The biaxial strain in the (010) plane is varied until the band gap of TaNbO5 (Pmc2_1) lies within 0.02 eV of 2.70 eV. The band gap is obtained with PBE in VASP 6.6.1. Only the settings -1.5, 0, +1.5 and +3 % are available for calculation.

The search starts at -1.5 %, which gives 2.78 eV. A value that is too high at the end of the range leaves only one direction open. This was the case for the first run. The next run used +1.5 %. The calculation gave 2.60 eV. From a straight line through the last two results, the target lies at about -0.2 %. The next run is at 0 % and gives 2.70 eV. This is within the tolerance. The search is complete.